## Matching a target volume per atom within crystals of space group Cm that contain sulfur

The task is to find, among 15 crystals of space group Cm that contain sulfur, one with a volume per atom of 32.80 Å³ within 0.50 Å³. Each candidate is calculated in turn with r2SCAN in VASP 6.6.1.

Each candidate's mean atomic mass is listed here:

```
candidate    mean atomic mass (u)
Sn4Te2SeS5                   80.8
ZnBeCdHgS4                   64.5
Ga2Se2S                      65.9
GaAuHg2Se3S                 117.1
Ti5SeS3                      46.1
Cd4Te3S                     108.1
Mg3SeS2                      36.0
Ag10SbPS8                    74.4
Hg7Te5S2                    150.4
Cu2HgSnSeS3                  77.7
Ge2SnS3                      60.0
Zr5Se3S                      80.6
Mg5Se2S3                     37.6
Zn2Hg3Se2S3                  98.7
BaAg2GeSeS3                  75.1
```

Earlier results for crystals of space group Cm that contain sulfur show that those with a higher mean atomic mass mostly have a larger volume per atom. This guides the choice of the next candidate.

1. The first candidate is Ga2Se2S, with a volume per atom of 24.05 Å³.
2. To bring the value up, GaAuHg2Se3S is taken next, since its mean atomic mass is higher (117.1 u). The result is 26.02 Å³.
3. Below the target: a higher mean atomic mass is needed, and Hg7Te5S2, at 150.4 u, gives 32.59 Å³.

Here the crystal meets the target of 32.80 Å³, and no further candidates need checking.